### Tuning the lattice parameter c of Zn3Be2Te3Se2 (R3m) by share of Se replaced by S

The question here is the share of Se replaced by S at which the lattice parameter c of Zn3Be2Te3Se2 (R3m) comes to 16.64 Å, within 0.02 Å. It is answered by calculations with PET-MAD-S 1.6 in UPET. Calculations can be done at 0, 25, 50, 75 and 100 % and at no other setting.

The search begins at 25 %, with a result of 16.73 Å. The value is too high. Since a single run does not show the direction, a second one follows at 0 % and gives 16.81 Å. By a linear estimate from the last two runs, the target lies at about 53 %. The next run is at 50 %, the nearest available setting, and gives 16.64 Å. This agrees with 16.64 Å to within the tolerance, and the search is complete.